**A wanted density for SrSe (rock salt): finding the right share of Sr replaced by Ca**

A value of the share of Sr replaced by Ca is looked for at which the density of SrSe (rock salt) lies within 0.1 g/cm³ of 4.5 g/cm³. The calculations are done in Quantum ESPRESSO 7.5 with PBEsol. For this question, the settings at which runs can be carried out are 0, 25, 75 and 100 %, and no others.

First, the calculation is run at 75 %, giving 4.1 g/cm³.

Since the value is too low and the right direction is not yet known, a second run is made at 25 %. This gives 4.5 g/cm³.

The difference from the target, 4.5 g/cm³, is now within the tolerance, so the search can be ended.